We seek the biaxial strain in the (001) plane that brings the volume per atom of Ga2AsP (Pmn2_1) to 22.095 Å³, within 0.030 Å³, using PBE+D3(BJ) calculations in GPAW 26.7.0. Restriction: the setting is limited to -1, 0, +1 and +2 %.

Run 1 (0 %): 21.856 Å³. The value so far is too low. Since stretching a crystal usually gives it more volume, the next setting is +1 %, on the side this indicates. It gives 22.082 Å³. The result lies within the tolerance around the target 22.095 Å³. The search stops after two runs.